The question was which of 11 crystals with the Heusler structure that contain antimony comes to a lattice parameter a of 6.7884 Å, within 0.0800 Å. I calculated the lattice parameter a one candidate at a time with PET-MAD-S 1.6 in UPET 0.3.1. Below is a table of the candidates with their mean atomic mass, known in advance.

\begin{tabular}{lr}
\hline
candidate & mean atomic mass (u) \\
\hline
Li2CuSb & 49.80 \\
Ba2AuSb & 148.35 \\
KNa2Sb & 51.71 \\
LiAg2Sb & 86.11 \\
LiPd2Sb & 85.39 \\
Mg2AgSb & 69.56 \\
Ba2AgSb & 126.07 \\
Ca2AgSb & 77.45 \\
Ca2AuSb & 99.72 \\
Li2CdSb & 62.01 \\
Sr2AuSb & 123.49 \\
\hline
\end{tabular}

Earlier results for crystals with the Heusler structure that contain antimony show that those with a higher mean atomic mass mostly have a larger lattice parameter a, and I used this to guide the choice.

For Ba2AuSb, the first one I calculated, the result was 8.2525 Å. This was too high, which called for a lower mean atomic mass. I chose LiPd2Sb at 85.39 u, and the result was 6.3456 Å. A linear estimate from the last two results gives a mean atomic mass of roughly 100.01 u, so I took Ca2AuSb, the nearest of those left at 99.72 u, and got 7.4813 Å. On a straight line through the previous two points the target falls at a mean atomic mass of about 90.98 u. Taking the nearest candidate left, LiAg2Sb (86.11 u), gave 6.7099 Å. That makes this crystal the one being looked for, and the search stops here.